Runs with PBE in VASP were used to locate the strain along [100] under uniaxial stress at which the uniaxial stress of Si2SnO6 (C2) equals -0.405 GPa to within 0.040 GPa. The set of possible settings is fixed: -1, -0.5, +0.5 and +1 %.

At +1 %, the first calculation gives 0.412 GPa. So far the value is too high. The next setting follows from the fact that more stretching needs more tensile stress, which points to +0.5 %. Its result is 0.205 GPa. A straight line through the last two runs reaches the target at about -0.97 %. The nearest available setting is -1 %, which gives -0.431 GPa. That meets the target within the tolerance, and the search ends there.